Which of the 12 films that contain chlorine has an ionisation energy of 3.073 eV, within 0.100 eV, is found by calculating candidates in turn with PBE+D3(BJ) in CP2K. Before these calculations, the structures were relaxed with PBEsol.

Earlier calculations give the band gap for each candidate, as listed below.

| candidate | crystal structure | film | band gap (eV) |
|---|---|---|---|
| Ba3ICl5(10-10) | – | 14 Å, I at the surface | 3.6 |
| Ba3Cl5F(10-10) | – | 14 Å, F at the surface | 4.9 |
| Na3LiAgBr2Cl3(100) | Imm2 | 7.9 Å | 2.4 |
| BaCl2(10-10) | – | 14 Å, Cl at the surface | 4.7 |
| Sr4H7Cl(001) | – | 14 Å, Cl at the surface | 3.3 |
| Rb4HCl3(110) | P4/mmm | 9.7 Å | 3.0 |
| Cd2AsCl(11-20) | R3m | 4.4 Å | 2.0 |
| CuCl(11-20) | wurtzite | 5.6 Å | 2.1 |
| BaSrBiCl(110) | P4/mmm | 9.9 Å | 0.5 |
| Ba3BrCl5(10-10) | – | 14 Å, Br at the surface | 4.5 |
| NaLiCl2(11-20) | R-3m | 11.3 Å | 4.7 |
| K2MgCl4(100) | I4/mmm | 7.4 Å | 4.2 |

In earlier results for films that contain chlorine, the band gap and the ionisation energy mostly rise together: a larger band gap, a higher ionisation energy. This trend guides the search among the candidates.

The search begins with Ba3BrCl5(10-10), which gives 6.908 eV. To lower the result, BaSrBiCl(110) is taken next, with a smaller band gap of 0.5 eV. It gives 3.127 eV. This crystal meets the target 3.073 eV within the tolerance, so it is the one sought. The search ends after two runs.